## Which of the crystals that contain lead meets the minimum direct gap target

Target: a minimum direct gap of 0.411 eV, within 0.100 eV, among 11 crystals that contain lead. Calculations run one candidate at a time, with r2SCAN in VASP 6.6.1.

The candidates, with volume per atom as known from earlier calculations:

\begin{tabular}{lr}
\hline
candidate & volume per atom (Å³) \\
\hline
BeHg2PbTe4 (R3m) & 34.6 \\
Ag2GePbTe4 (Ama2) & 31.7 \\
TaPbNO2 (P4/mmm) & 13.4 \\
CdPb4Te4S (R3m) & 31.7 \\
ZrSn2Pb3O9 (Cm) & 14.1 \\
ZrTi2Pb3O9 (P4/mmm) & 12.9 \\
CaZrHfPbO6 (F-43m) & 14.0 \\
BaSrTiPbO6 (Pmm2) & 14.1 \\
Hg2PbTe2S (P3m1) & 35.2 \\
SiPbO4 (I-4) & 17.9 \\
ScTaPb2O6 (C2/m) & 13.4 \\
\hline
\end{tabular}

Among crystals that contain lead, a larger volume per atom has mostly gone with a smaller minimum direct gap in earlier results, so that guides which candidate to try.

1. The first candidate is SiPbO4. Its minimum direct gap comes out as 2.795 eV.
2. The value lies above the target. A larger volume per atom is called for, and Hg2PbTe2S, at 35.2 Å³, gives 0.279 eV.
3. Following a straight line through the last two results, a volume per atom of about 34.3 Å³ should fit. BeHg2PbTe4, with 34.6 Å³, is the nearest remaining and gives 0.556 eV.

Target 0.411 eV not reached. The rule behind the search and the results to date point to a volume per atom between 34.6 Å³ and 35.2 Å³. No untried candidate lies there. The closest result came from Hg2PbTe2S, with 0.279 eV.